In this exercise, the longitudinal speed of sound of 10 crystals that contain niobium is calculated candidate by candidate with rev-vdW-DF2 in CP2K, until one is found at 5.878 km/s within 0.100 km/s. We have at our disposal the mean atomic mass of each candidate, listed in the table below.

| candidate | mean atomic mass (u) |
|---|---|
| TaNbN (P4/nmm) | 95.95 |
| Ta3Nb (Fm-3m) | 158.94 |
| HfNbC2 (P4/mmm) | 73.85 |
| NbB2 (P6/mmm) | 38.18 |
| NbN (I4_1md) | 53.46 |
| NbAs (I4_1md) | 83.91 |
| HfNbCN (P4/mmm) | 74.35 |
| NbN (WC type) | 53.46 |
| TiNbN2 (P4/mmm) | 42.20 |
| NbP (I4_1md) | 61.94 |

Earlier results for crystals that contain niobium show that those with a higher mean atomic mass mostly have a lower longitudinal speed of sound. This guides the choice of the next candidate. For Ta3Nb, the first candidate, the longitudinal speed of sound is found to be 4.302 km/s. Since the value is too low, the next candidate should have a lower mean atomic mass. We choose TaNbN (95.95 u), which gives 5.813 km/s. This meets the requirement, and the search is complete after two runs.